Find the biaxial strain in the (010) plane at which ZrTi3Si4 (Pmmm) has a volume per atom of 15.121 Å³, within 0.010 Å³. The runs use PBEsol in Quantum ESPRESSO. The search is restricted to -0.8, 0, +0.8 and +1.6 %, since no other settings can be run.

Run 1, at 0 %, gives 14.975 Å³. So far the result is too low, and stretching a crystal usually gives it more volume. This points to +0.8 %, which gives 15.050 Å³.

The last two runs, joined by a straight line, meet the target at about +1.56 %. At +1.6 %, the nearest setting, the result is 15.124 Å³. Close enough to 15.121 Å³, within the tolerance. Done.